From 12 crystals that contain copper, a crystal with a mean nearest-neighbour distance of 2.65 Å, within 0.03 Å, was sought. Each candidate was calculated individually with PBE in Quantum ESPRESSO.

The search was guided by the known mean atomic mass of each candidate, given in the table below.

| candidate | structure | mean atomic mass (u) |
|---|---|---|
| AlInCu2O4 | P2/m | 42 |
| Cu3Sn | P6_3/mmc | 77 |
| Al2Cu | P4/mmm | 39 |
| Ni2CuSn | Heusler | 75 |
| AlCu | P4/nmm | 45 |
| TaCuN2 | R-3m | 68 |
| Cu2Pt | C2/m | 107 |
| AlCuAgPt | F-43m | 98 |
| Ti2CuAg | P4/mmm | 67 |
| Al5CuWMo | P4/mmm | 60 |
| LiIn2Cu3 | P6_3/mmc | 71 |
| NaCu4SO3 | P3m1 | 40 |

Earlier results for crystals that contain copper had shown a tendency for those with a higher mean atomic mass to have a larger mean nearest-neighbour distance as well, and the search made use of this.

1. The initial candidate, TaCuN2, gave a mean nearest-neighbour distance of 1.92 Å.
2. As the last result was too low, the search moved to a higher mean atomic mass and took AlCuAgPt (98 u), giving 2.69 Å.
3. The next candidate, Cu3Sn, was chosen for its lower mean atomic mass of 77 u, because the previous value was too high. It gave 2.65 Å.

With this result, the crystal that was looked for had been found.